The pressure giving B2AsN (P-4m2) a lattice parameter c of 4.155 Å (within 0.002 Å) is sought. Each run uses GFN1-xTB in tblite 0.8.0. Runs are available only at 0, 2, 4 and 8 GPa.

Initial setting 0 GPa, result 4.180 Å. Value so far is too high. Since pressure usually shortens the lattice parameters, the next setting is 4 GPa, which gives 4.156 Å. 4 GPa gives 4.156 Å, which meets the target of 4.155 Å. Two runs in total.